Using PBE in VASP, we look for the pressure at which Fe (bcc) has a mean nearest-neighbour distance of 2.4433 Å, give or take 0.0020 Å. In this workflow the setting can take the values 0, 2, 4, 6 and 8 GPa and nothing in between.

The first run, at 0 GPa, gives 2.4521 Å. So far the result is too high, and pressure usually brings the atoms closer together. The search therefore moves to 4 GPa, on the side that corrects this, and obtains 2.4367 Å. A linear estimate based on the last two runs points to about 2.3 GPa. At 2 GPa, the closest setting available, we obtain 2.4443 Å. The result is within the tolerance, which ends the search.